# Tuning the density of Zr2Ti2CoPt (C2/m) through the biaxial strain in the (100) plane

To find the biaxial strain in the (100) plane that brings the density of Zr2Ti2CoPt (C2/m) to 9.00 g/cm³ within 0.02 g/cm³, a series of PBEsol calculations was run in VASP. Calculations are, however, available only at -2, -1, 0, +1 and +2 %, so the answer must be drawn from these settings alone.

At 0 %, the calculation yields 8.92 g/cm³. −2 % is the setting taken next. The reasoning is straightforward: the value is at present too low, and stretching a crystal usually lowers its density. At −2 % the calculation gives 9.09 g/cm³. A straight line through the last two runs reaches the target at about −0.9 %. The nearest available setting is −1 %, which gives 9.00 g/cm³. The result lies within the tolerance, so no further runs are needed.